Which of 11 crystals of space group P3m1 that contain lead has a density of 6.5 g/cm³, within 0.2 g/cm³? To answer this, we calculated the density of the candidates one at a time, with r2SCAN in VASP.

For each candidate we already had the mean atomic mass, as shown in the following table.

```
candidate	mean atomic mass (u)
MgPbSeS	86
KNaPb7	168
Sn2PbC3	80
GePb3C2	120
CdPbS2	96
Si2GePbO8	39
SiSn2Pb5	163
Si5Pb	58
ZnPbS2	84
MgPbS2	74
SiPb7	185
```

Within crystals of space group P3m1 that contain lead, earlier results show the mean atomic mass and the density rising together for the most part, with a higher mean atomic mass mostly meaning a higher density, and this informed the order of the search. The first candidate was Si5Pb, whose density came out as 4.2 g/cm³. This is too low, so we turned next to a crystal with a higher mean atomic mass, namely GePb3C2, whose mean atomic mass is 120 u. It gave 8.6 g/cm³. From a linear estimate based on the last two results we expected the target near a mean atomic mass of 90 u, so we took MgPbSeS, the closest remaining candidate at 86 u, and obtained 4.7 g/cm³. A straight line through the last two results puts the target at a mean atomic mass of about 102 u. Of the remaining candidates, CdPbS2 comes nearest with 96 u, and it gave 5.3 g/cm³. After four runs, the search closes without finding the crystal it was looking for. The rule behind the search, applied to the results so far, calls for a mean atomic mass between 96 u and 120 u, but no candidate that remains untried lies within those bounds. Of the crystals computed, CdPbS2 came closest, with 5.3 g/cm³.